**Searching sheets that contain tin for a crystal with a given energy above the bulk**

The task is to find which of 9 sheets that contain tin has an energy above the bulk of 0.445 J/m², within 0.005 J/m². The energy above the bulk is calculated for one candidate at a time with MACE-MPA-0+D3(BJ) in MACE.

For each candidate, the mean nearest-neighbour distance is already known from earlier calculations:

```
candidate           form  mean nearest-neighbour distance (Å)
Pt2SnSe3S3  single layer                               2.4510
Sn4Se5S3    single layer                               2.6436
PtSnS4      single layer                               2.4351
ZrTiSn2S8   single layer                               2.5016
Sn3Se5S         4 layers                               2.6721
GeSn3Se8    single layer                               2.6638
Sn3Se4S2        2 layers                               2.6410
PtSnSe2S2       2 layers                               2.4768
ZrSnS4      single layer                               2.5762
```

Among sheets that contain tin, a larger mean nearest-neighbour distance mostly goes with a lower energy above the bulk, according to earlier results. This guides the choice of candidates. First calculated is Pt2SnSe3S3. Its energy above the bulk comes out as 0.536 J/m². With the value too high, ZrSnS4 follows, with a larger mean nearest-neighbour distance of 2.5762 Å. It yields 0.447 J/m². This crystal meets the target of 0.445 J/m², found after two runs.